The pressure that gives BiVO4 (I4_1/amd) a chosen minimum direct gap

The minimum direct gap of BiVO4 (I4_1/amd) should come to 2.00 eV, within 0.02 eV. The pressure that achieves this is sought with WC in GPAW. The crystal structures were relaxed beforehand with PBEsol. At 0, 3, 6, 9 and 12 GPa a run is possible, and at no other setting.

At 0 GPa, the first result is 2.44 eV. Already at an end of the range, the first run gave a value that is too high. That leaves settings on one side only. Next is 6 GPa, which gives 2.20 eV. From the last two runs, a linear estimate gives roughly 11.0 GPa. 12 GPa is the nearest setting on offer, and it yields 2.00 eV. This lies within the tolerance. Done in three runs.